Here is our question. Which of 12 films that contain iron has a maximum atomic spin moment of 2.72 μB, within 0.04 μB? We calculate the maximum atomic spin moment for one candidate at a time, using r2SCAN in VASP. Before these calculations, the structures were relaxed. The method used for that step was PBE.

The next table shows one known value per candidate. It is the density of states near the Fermi level, taken from earlier calculations.

\begin{tabular}{lrrr}
\hline
candidate & crystal structure & film & DOS within 0.2 eV of the Fermi level (states/eV per atom) \\
\hline
FePd3(111) & Cu3Au type & 9.0 Å & 0.6 \\
FePd(11-20) & R-3m & 6.8 Å & 0.8 \\
Na2Fe2SnAs(100) & – & 8 Å, Sn at the surface & 0.5 \\
Mn3FeB4(001) & – & 8 Å, Fe at the surface & 0.4 \\
LiFeAs(100) & P4/nmm & 3.8 Å & 0.5 \\
Fe2NiRu(110) & P4/mmm & 4.2 Å & 0.8 \\
AlFe3(110) & – & 8 Å, Fe at the surface & 0.8 \\
CaFe2AsP(101) & – & 7 Å, As at the surface & 0.6 \\
MnFeNi2(100) & I-4m2 & 3.6 Å & 0.9 \\
SrFe2As2(101) & I4/mmm & 11.3 Å & 0.5 \\
Fe3Pd(111) & Cu3Au type & 6.5 Å & 1.1 \\
FeRu2Si(110) & Heusler & 4.2 Å & 0.9 \\
\hline
\end{tabular}

Earlier results for films that contain iron show a trend. Those with a higher density of states near the Fermi level mostly have a larger maximum atomic spin moment. We use this to guide our choice. We start with AlFe3(110). The calculation gives 2.83 μB. The result is above what we want. We turn to FePd3(111), which has a lower density of states near the Fermi level of 0.6 states/eV per atom. Its calculation gives 3.53 μB. Here the rule of thumb fails. FePd3(111) moved us away from the target. The density of states near the Fermi level does not explain everything. We continue. To bring the value down, Mn3FeB4(001) is taken next, since its density of states near the Fermi level is lower (0.4 states/eV per atom). The result is 2.54 μB. This result is too low. So we pick a crystal with a higher density of states near the Fermi level. We choose Na2Fe2SnAs(100), whose density of states near the Fermi level is 0.5 states/eV per atom. It gives 2.75 μB. This crystal is the one we wanted. The search ends after four runs.